## Pressure and the volume per atom of Sr2NbBiO6 (P4/mmm)

The runs below seek the pressure at which Sr2NbBiO6 (P4/mmm) has a volume per atom of 15.013 Å³, within 0.090 Å³. All of them were carried out with PBE in Quantum ESPRESSO. Because runs are possible only at 0, 5, 10 and 20 GPa, any setting outside this list lies beyond what the data set can address.

A first calculation at 0 GPa returns 15.573 Å³. The value so far was too high, and since pressure lowers the volume per atom, the search moved to 5 GPa, which gave 14.959 Å³. As this lies within the tolerance of the target, the search ended at this point. The interpolated setting for exactly 15.013 Å³ lies at about 4.56 GPa.